We look for the share of Ge replaced by Al that gives Ge7C (Cm) a lattice parameter a of 12.72 Å, within 0.01 Å, using PBEsol calculations in GPAW. The available runs cover 0, 3.57, 7.14 and 14.29 % and nothing in between.

The first run, at 14.29 %, gives 12.89 Å. The search began at one boundary of the settings, where the value proved too high. Moving to the only side left, it tries 3.57 % and finds 12.72 Å. With the target reached within the tolerance, no further runs are needed. In total the search took two runs.